We want to find the biaxial strain in its plane at which GaIn3Se3S (single layer) has a band gap of 1.348 eV, within 0.020 eV. The runs are done with PBEsol, using SIESTA. For the structures themselves we relied on a previous relaxation with r2SCAN. We should keep in mind that runs can only be made at the following settings: -1.5, -0.75, 0, +0.75 and +1.5 %.

The first run, at 0 %, gives 1.474 eV. We are too high, but one run does not show which direction lowers the value. A second run at +0.75 % gives 1.352 eV. This is within the tolerance, and the search is complete after two runs.